This section follows a search for the biaxial strain in the (0001) plane that gives ZnS (P6_3mc) a band gap of 2.085 eV, within 0.007 eV, the band gap being calculated with PBEsol in Quantum ESPRESSO 7.5. The search is confined to the settings -0.8, 0, +0.8 and +1.6 %, since these are the only ones at which a run can be made.

The search opens with a run at 0 %, which gives 2.123 eV. The value is above the target, and a single run leaves open which way to go. A further run is therefore made at +1.6 %, with the result 1.995 eV. The last two runs, joined by a straight line, suggest that the target is reached at about +0.48 %. We therefore take +0.8 %, the nearest setting, and obtain 2.082 eV. With this value inside the tolerance, the search comes to an end.

All of these calculations are gathered in the table that follows, in the order in which they were performed.

```
strain (%)	band gap (eV)
0	2.123
1.6	1.995
0.8	2.082
```